## Hunting for a particular formation energy among crystals that contain tantalum

Which of 13 crystals that contain tantalum has a formation energy of -0.7840 eV/atom, to within 0.0900 eV/atom? To find out, the formation energy is calculated for one candidate at a time with MS2 in VASP 6.6.1.

Each candidate comes with a known mean atomic mass, listed here:

| candidate | mean atomic mass (u) |
|---|---|
| TiTaNbCo9 (P4mm) | 71 |
| Ta3Ga (Pm-3n) | 153 |
| Ta3Ir (Pm-3n) | 184 |
| TaCo2Ir (P4/mmm) | 123 |
| TiTaRu2 (P4/mmm) | 108 |
| LiTa2AgO6 (R3) | 57 |
| HfTaWN3 (P3m1) | 98 |
| TaMoSi (P-62m) | 102 |
| K2SrTa2O7 (I4/mmm) | 53 |
| Ta2W2Si3Ge (Pmm2) | 111 |
| K4Ta3NbS12 (R3m) | 59 |
| Ta2AlRu3 (P4/mmm) | 115 |
| TiTa3C4 (Cmmm) | 80 |

The choice is guided by what earlier results show for crystals that contain tantalum: those with a higher mean atomic mass mostly also have a higher formation energy.

For TaMoSi, the first crystal calculated, the formation energy is -0.4605 eV/atom.

Too high, so we turn to a lower mean atomic mass, choosing TiTa3C4 (80 u), which gives -0.6985 eV/atom.

This is the crystal being sought, so the search ends here.